Screening crystals that contain yttrium by mean nearest-neighbour distance

Among 15 crystals that contain yttrium, the aim was a mean nearest-neighbour distance of 3.53 Å to within 0.04 Å. Each candidate was calculated in turn with LDA in VASP. Each candidate's mean atomic mass, known beforehand, is listed here.

\begin{tabular}{lr}
\hline
candidate & mean atomic mass (u) \\
\hline
Cs2KYF6 (Fm-3m) & 50.78 \\
Y2Sc3AlN6 (P3m1) & 35.31 \\
Y6ScGaN8 (C2/m) & 47.51 \\
YCu4Pt (F-43m) & 89.70 \\
Y2Sc6AlInN10 (P1) & 36.47 \\
YClO (P4/nmm) & 46.79 \\
LuYO3 (R-3c) & 62.37 \\
La3Y (Cu3Au type) & 126.41 \\
Y3MgN (Pm-3m) & 61.01 \\
Y4As2Te3 (P-6m2) & 98.70 \\
Cs2RbYF6 (Fm-3m) & 55.42 \\
YB2 (P6/mmm) & 36.84 \\
YSc3Pt4Bi4 (P-43m) & 153.33 \\
YSn3 (Cu3Au type) & 111.26 \\
LuYO3 (P3m1) & 62.37 \\
\hline
\end{tabular}

Earlier results for crystals that contain yttrium showed that those with a higher mean atomic mass mostly had a larger mean nearest-neighbour distance, and this guided the choice.

The mean nearest-neighbour distance of YCu4Pt, the first candidate, was 2.56 Å.

Since the result was too low, we chose La3Y, with a higher mean atomic mass of 126.41 u. It gave 3.56 Å.

This was the crystal being looked for, and the search ended there.